Objective: a maximum zone-centre phonon frequency without LO shift of 309.4 cm⁻¹ ± 10.0 cm⁻¹ among 10 crystals that contain cadmium. Method: r2SCAN in the unnamed plane-wave code, one candidate per run.

The volume per atom of each candidate is known from earlier calculations and is listed below.

| candidate | structure | volume per atom (Å³) |
|---|---|---|
| CdAg2GeTe4 | I-42m | 32.260 |
| NaCdAgSiS4 | I-4 | 23.140 |
| Ti2CdGeO6 | R3 | 12.249 |
| MgCdHg3Te5 | Imm2 | 35.105 |
| CdZnS2 | P-4m2 | 22.313 |
| GaCd2CuS4 | I-42m | 21.801 |
| ZnCd5Se6 | P3m1 | 27.798 |
| Zn3CdSe4 | Pmm2 | 24.134 |
| Cd2SbCl | R3m | 33.275 |
| Cd5Te2Se2S | R3m | 30.566 |

For crystals that contain cadmium, earlier results link a larger volume per atom to a mostly lower maximum zone-centre phonon frequency without LO shift. The next candidate is chosen on that basis.

Run 1: Cd5Te2Se2S, 271.9 cm⁻¹. Too low. Moving to a smaller volume per atom, ZnCd5Se6 (27.798 Å³) is calculated and yields 223.9 cm⁻¹. ZnCd5Se6 deviates from the expected trend: its value moved away from the target. Volume per atom alone does not determine the outcome. Continuing. Since the result is below target, Zn3CdSe4 is chosen for its smaller volume per atom of 24.134 Å³. It gives 222.5 cm⁻¹. Contrary to the guiding rule, Zn3CdSe4 is further from the target. Other factors besides volume per atom are involved, and the search goes on. Since the result is below target, CdZnS2 is chosen for its smaller volume per atom of 22.313 Å³. It gives 308.2 cm⁻¹. That matches the target of 309.4 cm⁻¹, so this crystal is the one sought. The search is complete after four runs.